**Pressure as a control on the lattice parameter c of TiO2 (I4_1/amd)**

At which pressure would the lattice parameter c of TiO2 (I4_1/amd) come to 9.382 Å, within 0.010 Å? We answered this with LDA runs in CP2K. Only the settings 0, 1.5, 3 and 4.5 GPa were accessible to the calculations.

Starting at 0 GPa, we obtained 9.458 Å. So far the value had been too high. As pressure usually shortens the lattice parameters, the search continued at 3 GPa, where the result was 9.349 Å.

A linear estimate from the last two runs put the target near 2.1 GPa, so we ran at 1.5 GPa, the closest setting available. It gave 9.403 Å. Between the neighbouring settings 1.5 GPa and 3 GPa the result passed the target of 9.382 Å, but both values were outside the tolerance. We therefore recorded 1.5 GPa, whose value of 9.403 Å was closest, and noted that a straight line between the two results reached the target at about 2.1 GPa.

The following table records each run in the sequence in which it was performed.

```json
[
  {"pressure (GPa)": 0, "c (Å)": 9.458},
  {"pressure (GPa)": 3, "c (Å)": 9.349},
  {"pressure (GPa)": 1.5, "c (Å)": 9.403}
]
```